Which strain along [100] under uniaxial stress brings the transverse strain of In2AsP (Pmn2_1) to -0.361 %, within 0.030 %, was established by successive GFN1-xTB calculations with tblite 0.8.0. Only the settings -1, -0.5, +0.5 and +1 % can be examined, as the runs are restricted to these values.

At +0.5 %, the initial run yields -0.176 %.

It is known that a crystal that is stretched in one direction usually shrinks across it. As the result so far was too high, the search continued with +1 %, yielding -0.352 %. This is close enough to the target of -0.361 %, and the search ended after two runs.